The task was to find a crystal with a density of states near the Fermi level of 0.18 states/eV per atom, within 0.02 states/eV per atom, among 12 crystals that contain indium. Calculations used RPBE in SIESTA 5.4.2, one crystal after another. The crystal structures had been relaxed with PBE before these calculations. The mean atomic mass did not need calculating. It was known for all candidates, as follows.

```
candidate,structure,mean atomic mass (u)
In2Cu,I4/mmm,98
InRh,CsCl type,109
In4Cu,I4/mmm,105
LiIn,Fd-3m,61
In2Au,I4/mmm,142
Al2In2S3O3,R3,43
In2Ag,I4/mmm,113
Mn2In2N3Cl3,P-6m2,49
InNi3,Cu3Au type,73
In2Co,I4/mmm,96
In2TeC,R-3m,92
InPb,R-3m,161
```

Among crystals that contain indium, a higher mean atomic mass had mostly gone with a higher density of states near the Fermi level in earlier results. We used this to choose.

First came In2Au. Its density of states near the Fermi level was 0.39 states/eV per atom. The result was above the target. We chose In2Ag, whose mean atomic mass was lower at 113 u. It gave 0.44 states/eV per atom. Against the rule of thumb, In2Ag took us further from the target. Clearly mean atomic mass was not the only factor. The search continued. To bring the value down, the search moves to a lower mean atomic mass and takes InNi3 (73 u), which gives 0.99 states/eV per atom. InNi3 moved the result away from the target, contrary to the rule. Other things besides mean atomic mass mattered. The search went on. Since the result is too high, Al2In2S3O3 comes next. Its mean atomic mass of 43 u is lower. The calculation gives 0.15 states/eV per atom. We drew a straight line through the last two results. It reached the target at a mean atomic mass of about 44 u. The closest remaining candidate was Mn2In2N3Cl3 (49 u). It gave 0.17 states/eV per atom. This crystal met the target of 0.18 states/eV per atom. The search ended.